Selection from crystals that contain selenium by mean nearest-neighbour distance

Which of 9 crystals that contain selenium has a mean nearest-neighbour distance of 2.4348 Å, within 0.0200 Å? Candidates are calculated one after another with PBE+D3(BJ) in VASP.

For each candidate, the known mean atomic mass is given in the following table.

| candidate | structure | mean atomic mass (u) |
|---|---|---|
| Hf2Pt2Se7S | P3m1 | 111 |
| ScSb3Te4Se2 | R3m | 108 |
| GaIn3Se2S2 | P3m1 | 80 |
| WMoTeSe3 | P3m1 | 107 |
| ZrHfSe3S3 | Pm | 75 |
| Sb4Te3Se3 | C2/m | 111 |
| VPtSe2S2 | P2/m | 78 |
| BiSb3Se6 | Cm | 105 |
| MgIn2Se4 | I-42d | 81 |

In choosing among the candidates, use is made of the observation that, for crystals that contain selenium, a higher mean atomic mass mostly goes with a larger mean nearest-neighbour distance.

BiSb3Se6 is calculated first, giving 2.8301 Å. Too high. A lower mean atomic mass is chosen next, that of ZrHfSe3S3 (75 u), which yields 2.4429 Å. The search among the crystals ends here, since this one fulfils the condition.